This search finds the biaxial strain in the (001) plane that gives SiO2 (rutile) a maximum zone-centre phonon frequency without LO shift of 925.0 cm⁻¹, within 2.0 cm⁻¹. Each run is a PBEsol calculation in VASP. Calculations are available only at -0.75, 0, +0.75 and +1.5 %.

The search starts at +1.5 %, which gives 896.7 cm⁻¹. The opening run, at an extreme setting, gave too low a value. That leaves settings on a single side. Next is +0.75 %, with a result of 911.0 cm⁻¹. A straight line through the last two runs reaches the target at about +0.02 %. The nearest available setting, 0 %, gives 925.9 cm⁻¹. This is within the tolerance, so the search ends.